**Selection of a crystal from crystals with the wurtzite structure by its elastic constant C12**

Target: an elastic constant C12 of 61.3 GPa, within 5.0 GPa. Candidates: 10 crystals with the wurtzite structure. Each is calculated in turn with PBEsol in VASP 6.6.1. Earlier calculations give the volume per atom for every candidate. The table lists them.

| candidate | volume per atom (Å³) |
|---|---|
| CuCl | 18.547 |
| CdSe | 28.252 |
| BAs | 13.613 |
| LiI | 31.797 |
| TaN | 12.803 |
| AgH | 10.848 |
| LiCl | 20.119 |
| BN | 5.886 |
| InSb | 34.653 |
| BP | 11.550 |

Earlier results cover crystals with the wurtzite structure. Within this group, the elastic constant C12 is mostly lower when the volume per atom is larger. This trend guides the next choice.

The first calculation is for LiCl. The result is 22.2 GPa.

The last result is too low. A crystal with a smaller volume per atom is next. This is TaN, with a volume per atom of 12.803 Å³. It gives 187.3 GPa.

The target should lie near a volume per atom of 18.386 Å³, by a straight line through the last two results. CuCl has 18.547 Å³, the nearest value left. The calculation gives 53.2 GPa.

Too low. The next pick is BAs, whose volume per atom is smaller, at 13.613 Å³. It gives 59.0 GPa.

Its value meets the target of 61.3 GPa within the tolerance. The search stops with this crystal.